## The lattice parameter c of CuPSe (Pnma) as a function of share of Cu replaced by Ag

The question here is which share of Cu replaced by Ag gives CuPSe (Pnma) a lattice parameter c of 5.6814 Å, within 0.0300 Å, and we settled it with PBEsol calculations in VASP. Calculations are available only at 0, 25, 50, 75 and 100 %, so the answer is limited to these settings.

The first run, at 75 %, gives 5.7829 Å. The value is above the target, but a single run gives no direction, so we tried 100 % next and obtained 5.9393 Å.

From a straight line through the two latest points, the target should lie at about 59 %. The closest setting, 50 %, gives 5.6693 Å. This is within the tolerance, which ends the search after three runs.